### A crystal with the wanted band gap among crystals of four elements

This search covers 10 crystals of four elements. The aim is a band gap of 0.466 eV, within 0.100 eV, calculated with RPBE in VASP 6.6.1, one crystal after another. Before these calculations, another method, PBE, relaxes the crystal structures.

The mean atomic mass is already known for every candidate:

| candidate | mean atomic mass (u) |
|---|---|
| LuYAl6O12 (P1) | 31 |
| SrCaTiO4 (I4mm) | 34 |
| RbK3Cd4Cl12 (Im-3m) | 54 |
| MoSnH2O6 (R-3) | 31 |
| CdCu2GeTe4 (I-4) | 103 |
| AlIn2As2P (Imm2) | 73 |
| NaLiNb2O6 (R3) | 31 |
| AlIn3P2N2 (Amm2) | 58 |
| YSc2Al2N5 (R3m) | 30 |
| ZrHfCN (R3m) | 74 |

Earlier results for crystals of four elements show that those with a higher mean atomic mass mostly have a smaller band gap. This guides the choice of candidates.

LuYAl6O12 goes first, with a band gap of 4.035 eV. Too high. We pick CdCu2GeTe4 with a higher mean atomic mass of 103 u and obtain 0.000 eV. The result lies below the target. Next is ZrHfCN, whose mean atomic mass is lower (74 u), and it yields 0.000 eV. That is too low, so we move to a crystal with a lower mean atomic mass: AlIn2As2P, at 73 u. It gives 0.473 eV. That matches 0.466 eV, and the search ends with this crystal after four runs.